Ni2SiGe (Pmc2_1), in-plane stress. Want -4.36 GPa, within 0.50 GPa. Will scan biaxial strain in the (001) plane. PBEsol calculations in VASP. Settings are limited to -2.4, -1.2, +1.2 and +2.4 %. Other values cannot be run.

First run at -1.2 %: -2.25 GPa.
Value too high at this point. More stretching needs more tensile stress, so we try -2.4 % next. The run gives -4.57 GPa.
This meets the target of -4.36 GPa. Done after two runs.
Interpolated: -4.36 GPa exactly at about -2.29 %.